Using UPET with PET-OMat-S+D3(BJ), runs at several values of the biaxial strain in the (0001) plane are made until the density of Mo2Se3S (P3m1) is within 0.03 g/cm³ of 6.54 g/cm³. Runs are available only at the following settings: -3, -1.5, 0, +1.5 and +3 %.

The first calculation is done at 0 % and comes out at 6.67 g/cm³. Going to +1.5 % is the natural next step, because the value is too high and stretching a crystal usually lowers its density. The run at +1.5 % gives 6.52 g/cm³. This result is close enough to the target of 6.54 g/cm³, and the search stops after two runs. An interpolation between the runs puts the point of exactly 6.54 g/cm³ at about +1.30 %.